### Locating a given minimum direct gap among films with (100) faces

The aim is to identify, among 15 films with (100) faces, a crystal whose minimum direct gap is 1.3 eV to within 0.2 eV. Candidates are calculated one after another with PBE using VASP.

The mean nearest-neighbour distance of each candidate is known from earlier calculations and is listed below.

```json
[
  {"candidate": "CdSnO3(100)", "crystal structure": "C2/m", "film": "17.4 Å", "mean nearest-neighbour distance (Å)": 2.095},
  {"candidate": "LaAlO3(100)", "crystal structure": "I4/mcm", "film": "5.4 Å", "mean nearest-neighbour distance (Å)": 1.958},
  {"candidate": "HfO2(100)", "crystal structure": "I4_1/amd", "film": "4.0 Å", "mean nearest-neighbour distance (Å)": 1.978},
  {"candidate": "Al2GaIn2Sb5(100)", "crystal structure": "Imm2", "film": "6.8 Å", "mean nearest-neighbour distance (Å)": 2.726},
  {"candidate": "SiO2(100)", "crystal structure": "–", "film": "8 Å, O at the surface", "mean nearest-neighbour distance (Å)": 1.744},
  {"candidate": "Cs3Na6B3Se2O7(100)", "crystal structure": "–", "film": "9 Å, Se at the surface", "mean nearest-neighbour distance (Å)": 1.991},
  {"candidate": "Na2HgO2(100)", "crystal structure": "I4/mmm", "film": "3.5 Å", "mean nearest-neighbour distance (Å)": 2.069},
  {"candidate": "Te5Se(100)", "crystal structure": "C2", "film": "5.8 Å", "mean nearest-neighbour distance (Å)": 2.973},
  {"candidate": "Cs2PdI2F4(100)", "crystal structure": "C2/m", "film": "8.8 Å", "mean nearest-neighbour distance (Å)": 2.391},
  {"candidate": "SrZrO3(100)", "crystal structure": "Pnma", "film": "8.8 Å", "mean nearest-neighbour distance (Å)": 2.130},
  {"candidate": "Nb2O5(100)", "crystal structure": "C2/m", "film": "13.0 Å", "mean nearest-neighbour distance (Å)": 1.866},
  {"candidate": "HfGeO4(100)", "crystal structure": "I-4m2", "film": "3.9 Å", "mean nearest-neighbour distance (Å)": 1.878},
  {"candidate": "In4SeS5(100)", "crystal structure": "C2", "film": "4.9 Å", "mean nearest-neighbour distance (Å)": 2.594},
  {"candidate": "ZnGeN2(100)", "crystal structure": "Pna2_1", "film": "8.3 Å", "mean nearest-neighbour distance (Å)": 1.851},
  {"candidate": "ZrHfO4(100)", "crystal structure": "Pmmn", "film": "7.2 Å", "mean nearest-neighbour distance (Å)": 2.020}
]
```

In earlier results for films with (100) faces, the minimum direct gap was mostly smaller when the mean nearest-neighbour distance was larger. This tendency is used to select among the candidates.

The first calculation, for HfO2(100), yields 4.4 eV. The value is above the target. Next comes a crystal with a larger mean nearest-neighbour distance: Al2GaIn2Sb5(100), at 2.726 Å. Its result is 0.5 eV. A linear estimate from the last two results places the target near a mean nearest-neighbour distance of 2.573 Å. The closest remaining candidate is In4SeS5(100), at 2.594 Å, which yields 0.9 eV. A straight line through the last two results puts the target at a mean nearest-neighbour distance of about 2.462 Å. Of the remaining candidates, Cs2PdI2F4(100) comes nearest (2.391 Å) and gives 1.2 eV. With this result the target of 1.3 eV is met within the tolerance, and this crystal is therefore the answer.